# Finding the share of Si replaced by C at which Si (Ia-3) reaches a set lattice parameter a

Using r2SCAN in GPAW, runs at several settings of share of Si replaced by C are made until the lattice parameter a of Si (Ia-3) lies within 0.1000 Å of 6.6259 Å. Runs can be done only at 0, 12.5, 50, 75 and 100 %.

At 50 %, the first run gives 5.4475 Å.
One run cannot tell which way raises the value, so the next is at 100 %. It gives 4.4651 Å.
The value moved away from the target. Going the other way, to 12.5 %, gives 6.3454 Å.
The value moved toward the target without reaching it. Going further, to 0 %, gives 6.6551 Å.
Since this lies within the tolerance of the target value, no further runs are needed.